Among 10 crystals of the CsCl type, we look for a lattice parameter a of 2.857 Å, within 0.040 Å. Calculations with B3LYP in VASP test the candidates one after another. We already have the mean atomic mass for all candidates:

| candidate | mean atomic mass (u) |
|---|---|
| AlRu | 64 |
| PbTe | 167 |
| TlCl | 120 |
| NbSi | 60 |
| TaTe | 154 |
| SiO | 22 |
| AlFe | 41 |
| TiSe | 63 |
| WS | 108 |
| SiF | 24 |

Earlier results for crystals of the CsCl type show a trend. Those with a higher mean atomic mass mostly have a larger lattice parameter a. This guides the choice. We start with SiF. The result is 3.070 Å. Above target, so the search turns to a lower mean atomic mass. SiO has 22 u and gives 2.851 Å. That is close enough to 2.857 Å. The search ends after two runs.